At which biaxial strain in its plane does the mean nearest-neighbour distance of VRhGeSnTe6 (single layer) come to 2.7000 Å, within 0.0006 Å? I answered this with CHGNet 0.3.0 calculations in the chgnet package. Runs can be done at 0, +1.2, +2.4 and +4.8 % and at no other setting.

At 0 %, the first run gave 2.6877 Å. The value so far is too low. Since stretching a crystal usually moves its atoms apart, I moved to +2.4 %, which gave 2.6950 Å.

Following a straight line through the last two runs leads to about +4.0 %. The nearest available setting, +4.8 %, gave 2.6999 Å. Since this lies within the tolerance, no further runs were needed. The search took three runs in total.